Among 9 films with (110) faces, one with an electron affinity of 3.409 eV to within 0.050 eV was sought. Candidates were calculated one at a time with PBEsol+D3 in GPAW 26.7.0. Before these calculations, the structures had been relaxed with PBEsol.

For reference, the table below lists the band gap of all candidates, taken from earlier calculations.

```
candidate  crystal structure                    film  band gap (eV)
BP(110)          zinc blende                  16.0 Å          0.276
GaSb(110)        zinc blende                  17.3 Å          0.407
MgSe(110)        zinc blende                   6.3 Å          2.615
SiC(110)         zinc blende        15.4 Å, H-capped          1.594
InSb(110)                  –  9 Å, Sb at the surface          0.703
BAs(110)         zinc blende                   8.5 Å          0.447
BPC2(110)                  –  11 Å, B at the surface          0.372
GaN(110)         zinc blende                   9.5 Å          1.681
ZnS(110)         zinc blende                   7.6 Å          2.462
```

Among films with (110) faces, a larger band gap has mostly gone with a smaller electron affinity in earlier results, and the choice of candidates follows this trend.

Calculation starts with BAs(110), which gives 4.643 eV. Too high. A crystal with a larger band gap is chosen, ZnS(110) (2.462 eV), and gives 3.603 eV. As the value is above the target, MgSe(110) is chosen next for its larger band gap of 2.615 eV, and it gives 3.422 eV. This crystal is therefore the one sought, and the search ends here.